Which of the crystals of space group I4_1/a has the wanted formation energy

We look for a crystal among 15 crystals of space group I4_1/a with a formation energy of -2.6954 eV/atom. A deviation of up to 0.1000 eV/atom is accepted. Each candidate is calculated separately with GPAW at the PBEsol level. The table below shows the volume per atom for each candidate. These values come from earlier calculations.

```
candidate  volume per atom (Å³)
TaBiO4                   13.169
LuNbS4                   21.235
BiAsO4                   12.667
CaSeO4                   12.331
SrWO4                    14.422
CaMoS4                   23.127
BaMoS4                   27.351
In4Au                    23.883
YVO4                     11.582
LaNbS4                   24.014
BaMoO4                   16.433
ZrSiO4                    9.784
CaMoSe4                  26.532
WPbS4                    24.445
VInO4                    10.878
```

The choice is guided by earlier results for crystals of space group I4_1/a. They show that a larger volume per atom mostly comes with a higher formation energy.

We start with YVO4. The result is -3.0362 eV/atom. The result is below the target. The next candidate should have a larger volume per atom. We take SrWO4, whose volume per atom is 14.422 Å³, and get -2.7042 eV/atom. This crystal matches the target within the tolerance. The search is done.